The search covers 15 films that contain palladium, looking for a net spin moment per atom of 2.18 μB give or take 0.05 μB. Each candidate is calculated in turn, with PBEsol in VASP.

Earlier calculations give the density of states near the Fermi level of each candidate, as listed below.

| candidate | crystal structure | film | DOS within 0.2 eV of the Fermi level (states/eV per atom) |
|---|---|---|---|
| Fe2Co4Pd3(001) | – | 12 Å, Fe at the surface | 1.241 |
| Co6Pd(100) | C2/m | 7.8 Å | 1.259 |
| CoNi2Pd(001) | – | 9 Å, Co at the surface | 1.544 |
| CoNi2Pd2(110) | I4mm | 7.4 Å | 1.460 |
| InNi3Pd(100) | – | 7 Å, In at the surface | 1.407 |
| Co5Pd2(110) | – | 9 Å, Pd at the surface | 1.101 |
| FeNi4Pd2(100) | C2/m | 8.5 Å | 1.349 |
| Ni5Pd(001) | P2/m | 12.2 Å | 1.775 |
| Co4NiPd2(100) | – | 10 Å, Ni at the surface | 1.174 |
| CoPdGe(100) | P4/nmm | 8.9 Å | 0.981 |
| Co2Pd(100) | Immm | 5.2 Å | 1.113 |
| Co2PdRh(001) | – | 9 Å, Rh at the surface | 1.280 |
| Ni2Pd3(111) | – | 11 Å, Ni at the surface | 1.892 |
| Co3Ag2Pd(11-20) | – | 8 Å, Pd at the surface | 1.121 |
| Mn2NiPd(110) | P4/mmm | 8.1 Å | 0.570 |

Earlier results for films that contain palladium show that those with a higher density of states near the Fermi level mostly have a smaller net spin moment per atom. This guides the choice here, though the rule is drawn from films that contain palladium only.

First candidate: Ni5Pd(001). It gives 0.62 μB. The result falls short. Choosing a lower density of states near the Fermi level leads to CoPdGe(100) (0.981 states/eV per atom), which gives 0.25 μB. CoPdGe(100) does not follow the guide: its result is further off. Density of states near the Fermi level alone does not decide the matter, and the search continues. Since the value is too low, Mn2NiPd(110) is chosen for its lower density of states near the Fermi level of 0.570 states/eV per atom. Its result is 2.18 μB. This crystal is the one sought. The search is complete after three runs.